We search 9 crystals of space group R-3m that contain nitrogen for a minimum direct gap of 0.631 eV, within 0.050 eV. Each candidate needs its own calculation. These use WC in Quantum ESPRESSO 7.5. The crystal structures were relaxed beforehand with PBEsol. For all candidates, the mean atomic mass is known in advance. It is listed below.

| candidate | mean atomic mass (u) |
|---|---|
| SrZrN2 | 51.7 |
| Sc3In2N5 | 43.5 |
| YGaN2 | 46.7 |
| Sc4GaN5 | 32.0 |
| ScGaN2 | 35.7 |
| SrHfN2 | 73.5 |
| GaIn4N5 | 59.9 |
| Sc3InN4 | 38.2 |
| GaInN2 | 53.1 |

Among crystals of space group R-3m that contain nitrogen, a higher mean atomic mass mostly goes with a smaller minimum direct gap. This is known from earlier results. It guides the choice of candidates. The first candidate is Sc4GaN5. Its minimum direct gap comes out as 1.276 eV. The last result is too high. We therefore try Sc3In2N5, whose mean atomic mass of 43.5 u is higher. This gives 1.793 eV. Against the rule of thumb, Sc3In2N5 moved the result away from the target. So the mean atomic mass does not explain everything. The search continues. We are above the target. Next is GaInN2, with a higher mean atomic mass of 53.1 u. Its result is 0.553 eV. By a straight line through the last two results, we need a mean atomic mass of about 52.5 u. SrZrN2 has 51.7 u, the nearest value left. Its result is 0.662 eV. The tolerance is met. We have found the crystal we were looking for.